We ask at which pressure the mean nearest-neighbour distance of TiO2 (P4_2/mnm) reaches 1.952 Å, within 0.001 Å, and answer this with MACE-MPA-0 calculations in MACE 0.3.16. No settings other than 0, 2.5, 5 and 7.5 GPa were considered in the runs.

Starting at 0 GPa, the result is 1.960 Å. The current value is too high, and the physics offers a clear guide here: pressure usually brings the atoms closer together. Following this, the search turns to 2.5 GPa, where the value is 1.955 Å.

From a linear estimate based on the last two runs, the target should lie near 4.0 GPa. A run at the nearest available setting, 5 GPa, gives 1.950 Å. The search ends without a suitable setting. The target, 1.952 Å, falls between the results for 2.5 GPa and 5 GPa, two adjacent settings, and neither lies within the tolerance. The nearer result is that of 5 GPa, at 1.950 Å. Interpolating linearly between them suggests the target would be reached near 4.0 GPa.